Screening of crystals that contain gallium for formation energy

Among 13 crystals that contain gallium, a crystal is sought whose formation energy equals −0.97 eV/atom, within 0.04 eV/atom. Each candidate is calculated in turn with PBE in CP2K. Known from earlier calculations, the volume per atom of the candidates is as follows.

```json
[
  {"candidate": "Sc2GaInN4", "structure": "I4/mmm", "volume per atom (Å³)": 11.610},
  {"candidate": "GaAs", "structure": "zinc blende", "volume per atom (Å³)": 23.980},
  {"candidate": "Ga2In5As3P4", "structure": "R3m", "volume per atom (Å³)": 26.413},
  {"candidate": "GaInN2", "structure": "I-42d", "volume per atom (Å³)": 13.944},
  {"candidate": "LaYGa2O6", "structure": "R32", "volume per atom (Å³)": 11.895},
  {"candidate": "GaBiO3", "structure": "R32", "volume per atom (Å³)": 13.585},
  {"candidate": "AlGa4P5", "structure": "I-4m2", "volume per atom (Å³)": 20.962},
  {"candidate": "GaInS3", "structure": "R32", "volume per atom (Å³)": 20.963},
  {"candidate": "LuGa2Pd", "structure": "Cmmm", "volume per atom (Å³)": 19.305},
  {"candidate": "GaInN2", "structure": "Pmc2_1", "volume per atom (Å³)": 13.966},
  {"candidate": "Ga2In2Sb3As", "structure": "R3m", "volume per atom (Å³)": 31.973},
  {"candidate": "GaAlN2", "structure": "R3m", "volume per atom (Å³)": 11.271},
  {"candidate": "GaCuS2", "structure": "R3m", "volume per atom (Å³)": 18.035}
]
```

For crystals that contain gallium, earlier results indicate that the formation energy is mostly higher where the volume per atom is larger. This trend guides the choice. First in line is GaInN2 (I-42d). Its calculated formation energy is −0.18 eV/atom. Too high a result leads to GaAlN2, a candidate with a smaller volume per atom (11.271 Å³). The calculation gives −0.96 eV/atom. This crystal is therefore the one sought, and the search ends.